## Screening point defects in crystals that contain caesium by defect formation energy

Which of the 13 point defects in crystals that contain caesium has a defect formation energy of 2.63 eV, give or take 0.20 eV? I checked one candidate at a time with PBE calculations in the unnamed plane-wave code. The table below collects the maximum shift of a host atom of the candidates from earlier calculations.

```json
[
  {"candidate": "Cs2SnI6", "crystal structure": "Fm-3m", "defect": "Cs interstitial, cell of 37 atoms", "max. shift of a host atom (Å)": 1.9},
  {"candidate": "CsAgO", "crystal structure": "I4/mmm", "defect": "O vacancy, cell of 35 atoms", "max. shift of a host atom (Å)": 0.2},
  {"candidate": "Cs2MnTe2", "crystal structure": "Ibam", "defect": "Te vacancy, cell of 29 atoms", "max. shift of a host atom (Å)": 0.3},
  {"candidate": "Cs4TiGeCl12", "crystal structure": "R-3m", "defect": "Cl vacancy (next to 1 Ti), cell of 35 atoms", "max. shift of a host atom (Å)": 0.4},
  {"candidate": "CsRbNi2Cl6", "crystal structure": "P-6m2", "defect": "Cl vacancy (site 2 of 2), cell of 29 atoms", "max. shift of a host atom (Å)": 0.2},
  {"candidate": "Cs2HgPdI6", "crystal structure": "I4/mmm", "defect": "Hg vacancy, cell of 39 atoms", "max. shift of a host atom (Å)": 0.6},
  {"candidate": "CsCaCl3", "crystal structure": "Cmmm", "defect": "Cs vacancy, −1.5% biaxial strain in the (110) plane, cell of 29 atoms", "max. shift of a host atom (Å)": 0.2},
  {"candidate": "Cs3TeF", "crystal structure": "Pm-3m", "defect": "Te vacancy, cell of 34 atoms", "max. shift of a host atom (Å)": 0.1},
  {"candidate": "Cs2Rb2BrCl3", "crystal structure": "Pmm2", "defect": "Rb interstitial, +0.8% biaxial strain in the (100) plane, cell of 33 atoms", "max. shift of a host atom (Å)": 1.8},
  {"candidate": "Cs2MoCl6", "crystal structure": "Fm-3m", "defect": "Cs interstitial, cell of 37 atoms", "max. shift of a host atom (Å)": 1.9},
  {"candidate": "CsCu2I3", "crystal structure": "Cmcm", "defect": "Cs interstitial, cell of 25 atoms", "max. shift of a host atom (Å)": 1.3},
  {"candidate": "Cs2Tl2Cl3F3", "crystal structure": "R3m", "defect": "Cl vacancy, cell of 29 atoms", "max. shift of a host atom (Å)": 1.2},
  {"candidate": "CsCu2Br3", "crystal structure": "Cmcm", "defect": "Cs vacancy, cell of 23 atoms", "max. shift of a host atom (Å)": 0.4}
]
```

The guide here was a trend from earlier results for point defects in crystals that contain caesium, in which a larger maximum shift of a host atom mostly comes with a lower defect formation energy.

Starting with the Cs interstitial in CsCu2I3, I got a defect formation energy of 0.44 eV. That is too low, so the next candidate needed a smaller maximum shift of a host atom: the Hg vacancy in Cs2HgPdI6, with 0.6 Å. It gave 1.39 eV. To bring the value up, I chose the O vacancy in CsAgO, with a smaller maximum shift of a host atom of 0.2 Å, and it gave 2.62 eV. Since this is within the tolerance, this crystal is the answer, found after three runs.